Volume per atom across crystals of space group R3 that contain oxygen: search for a target value

The task was to identify, among 10 crystals of space group R3 that contain oxygen, a crystal with a volume per atom of 14.06 Å³ ± 0.20 Å³. I calculated candidates one by one using MACE-MPA-0 in MACE. Below, each candidate is shown with its mean atomic mass, known in advance.

| candidate | mean atomic mass (u) |
|---|---|
| AlGa4In3O12 | 42 |
| In3BiO6 | 65 |
| Hf2InCuO6 | 63 |
| Li2TiWO6 | 34 |
| KLiBi2O6 | 56 |
| Al4Ga3InO12 | 31 |
| LuY3O6 | 54 |
| Na3NbH6O7 | 16 |
| Hf2AlCuO6 | 54 |
| ScTiAl2O6 | 24 |

I guide the choice by a trend seen in earlier results for crystals of space group R3 that contain oxygen: those with a higher mean atomic mass mostly have a larger volume per atom. I began with ScTiAl2O6, whose volume per atom I calculated as 9.78 Å³. The result is below the target. Next came Hf2InCuO6, with a higher mean atomic mass of 63 u, which gave 12.78 Å³. Since the value falls short of the target, I took In3BiO6, whose mean atomic mass is higher at 65 u. The result was 14.08 Å³. The calculation for In3BiO6 gave 14.08 Å³, which meets the target of 14.06 Å³. The search took three runs.